## Looking through crystals that contain gallium for a crystal with a given formation energy

Which of 12 crystals that contain gallium has a formation energy of −2.0807 eV/atom, within 0.0800 eV/atom? We calculate the formation energy one candidate at a time with r2SCAN in the unnamed code.

The table below gives the known mean atomic mass of each candidate.

```
candidate         mean atomic mass (u)
NbGa2SbO8 (Cm)                   40.18
V2GaC (P6_3/mmc)                 45.90
GdGa3O6 (R3)                     46.24
Ga4Sb3As (P-43m)                 89.89
Ga7Sb2As4P (R3m)                 75.87
TaGa3 (I4/mmm)                   97.53
NbGaCl6 (R-3)                    46.92
AlGaAsN (Pmm2)                   46.41
Ga3SbN4 (Cm)                     48.37
Ga7BAs8 (Pm)                     68.64
GaCuHg2Te4 (I-4)                130.61
AlGa3As3P (Pmm2)                 61.49
```

In earlier results for crystals that contain gallium, mean atomic mass and formation energy mostly rise together: a higher mean atomic mass tends to mean a higher formation energy.

The first candidate is Ga4Sb3As, with a formation energy of −0.2661 eV/atom. With the result above the target, the next choice is V2GaC, which has a lower mean atomic mass of 45.90 u. Its result is −0.6159 eV/atom. We need to come down, so we try a lower mean atomic mass: NbGa2SbO8 at 40.18 u, which gives −2.1106 eV/atom. With this result within the tolerance, we have found our crystal after three runs in total.